# Adjustment of the strain along [100] under uniaxial stress to reach a chosen uniaxial stress for Zn8Cd2TeSeS8 (Pm)

Target: a uniaxial stress of -1.6 GPa for Zn8Cd2TeSeS8 (Pm), within 0.2 GPa. The setting varied is strain along [100] under uniaxial stress, and each run is carried out with Stillinger-Weber in LAMMPS 22 Jul 2025. Runs are possible at -1.5, -0.75, +0.75 and +1.5 % and at no other setting.

We start at +0.75 %, which gives 0.8 GPa. At this point the result is too high. It is known that more stretching needs more tensile stress, so the search moves to -0.75 %, obtaining -0.8 GPa. Drawing a straight line through the two most recent points suggests about -1.50 %. The closest setting that can be used is -1.5 %, yielding -1.5 GPa. The result is close enough to -1.6 GPa, and the search stops here after three runs.

The table below lists every run described above, in the order in which it was carried out.

| strain (%) | uniaxial stress (GPa) |
|---|---|
| 0.75 | 0.8 |
| -0.75 | -0.8 |
| -1.5 | -1.5 |